## Selection among gallium-doped crystals that contain silicon of a crystal with a prescribed substitution energy

It is asked which of 11 gallium-doped crystals that contain silicon has a substitution energy of 0.375 eV, within 0.040 eV. The substitution energy is calculated with r2SCAN in the unnamed code for one candidate at a time.

From earlier calculations, the change in volume per atom is known for each of the candidates. The table below gives these values.

```
candidate    crystal structure                      defect  change in volume (%)
PdPt3Si2Ge2                 Pm  Ga-doped, cell of 32 atoms                  0.19
Ti2Si3Ge                    P2  Ga-doped, cell of 36 atoms                  0.15
Si2Ge2SnC                   Cm  Ga-doped, cell of 36 atoms                 -1.57
Y5Si3                 P6_3/mcm  Ga-doped, cell of 32 atoms                  0.56
NiPdSi                   P-62m  Ga-doped, cell of 27 atoms                  0.73
CdSiP2                   I-42d  Ga-doped, cell of 32 atoms                  0.84
Zr5Si3                P6_3/mcm  Ga-doped, cell of 32 atoms                  0.45
CoNiSi2                 Pmc2_1  Ga-doped, cell of 32 atoms                  0.56
SiGe                      P2_1  Ga-doped, cell of 32 atoms                  0.44
ThRh2Si2                I4/mmm  Ga-doped, cell of 25 atoms                  0.76
Si3GeO8                     C2  Ga-doped, cell of 48 atoms                  1.14
```

For gallium-doped crystals that contain silicon, a larger change in volume per atom has mostly been found to go with a higher substitution energy in earlier results, and the choice of the next candidate is guided accordingly.

1. As the first candidate, Ga-doped Si3GeO8 is taken. Its substitution energy comes out as 6.229 eV.
2. This result is too high, so a crystal with a smaller change in volume per atom is taken next: Ga-doped Si2Ge2SnC, with a change in volume per atom of -1.57 %. It gives -0.693 eV.
3. The value is too low. The next candidate is therefore Ga-doped PdPt3Si2Ge2, whose change in volume per atom is larger, at 0.19 %, and for which -0.374 eV is obtained.
4. This result is too low, so a crystal with a larger change in volume per atom is taken next: Ga-doped Zr5Si3, with a change in volume per atom of 0.45 %. It gives 0.640 eV.
5. From a straight line through the two most recent results, a change in volume per atom of about 0.38 % is expected to meet the target. The next candidate is Ga-doped SiGe, whose change in volume per atom of 0.44 % comes closest, and the result is 0.317 eV.

After five runs, the search was ended without a match. On the basis of the results obtained and the rule that guided the search, the wanted crystal would be expected to have a change in volume per atom between 0.44 % and 0.45 %, but none of the untried candidates falls in that interval. The closest result was obtained for Ga-doped SiGe, with 0.317 eV.